We are looking among 11 crystals that contain hafnium for one with a density of states near the Fermi level of 1.620 states/eV per atom, to within 0.010 states/eV per atom. Each candidate is calculated separately with revPBE in GPAW 26.7.0. We did not relax the structures again here. They come from an earlier relaxation with PBEsol. Below is the mean atomic mass of each candidate, known before the search starts.

```
candidate  structure  mean atomic mass (u)
HfTiRuN3        Imm2                    62
Hf2N          rutile                   124
HfTi          P4/mmm                   113
HfTiAg          I4mm                   111
HfVO4         P4/mmm                    49
HfWCN         P4/mmm                    97
HfMoSe5         I4mm                    96
HfTiCN        P4/mmm                    63
HfVCN         P4/mmm                    64
ZrHf2TiN4       P2/m                    69
ZrHfCN        P4/mmm                    74
```

A useful guide for crystals that contain hafnium: in earlier results, a higher mean atomic mass mostly came with a higher density of states near the Fermi level. We choose candidates with this in mind.

1. Our first calculation is for HfVCN: 0.624 states/eV per atom.
2. The result is below the target. We move to a higher mean atomic mass and pick HfTi (113 u), which gives 1.627 states/eV per atom.

This is close enough to the target of 1.620 states/eV per atom, and the search ends with this crystal after two runs.